The aim was a density of 6.868 g/cm³ for SnO2 (rutile), within 0.020 g/cm³, by adjusting the pressure. All runs were SevenNet-l3i5+D3(BJ) calculations in SevenNet. We can run at 0, 4, 8 and 12 GPa, but not at anything in between or beyond those.

To begin with I did a run at 0 GPa and got 6.725 g/cm³. Because pressure raises the density, a value that is too low tells you which side of the range to search. I therefore went to 8 GPa and got 7.005 g/cm³. Fitting a straight line to the last two runs points to about 4.1 GPa. The run at 4 GPa, as close to that as the settings allow, gave 6.871 g/cm³. That falls within the tolerance, so no further runs were needed.

I've listed every run below in the order it was carried out.

| pressure (GPa) | density (g/cm³) |
|---|---|
| 0 | 6.725 |
| 8 | 7.005 |
| 4 | 6.871 |